Using Quantum ESPRESSO with PBE, we search for the strain along [111] under uniaxial stress that gives SrTiO3 (cubic perovskite) a transverse strain of −0.18 %, accepting any result within 0.04 % of this value. Runs are available at -1.6, -0.8, +0.8 and +1.6 % and at no other setting.

The first run, at −1.6 %, gives 0.38 %. As the current result is too high and a crystal that is stretched in one direction usually shrinks across it, the search continues on the side this indicates, with −0.8 %. That run gives 0.19 %. A linear estimate based on the two latest runs puts the target near +0.76 %. Running at +0.8 %, the nearest available setting, we obtain −0.19 %. Since this falls inside the tolerance, the search ends, after three runs in total.

The following table gives every run of the procedure in the sequence in which it was performed.

| strain (%) | transverse strain (%) |
|---|---|
| −1.6 | 0.38 |
| −0.8 | 0.19 |
| 0.8 | −0.19 |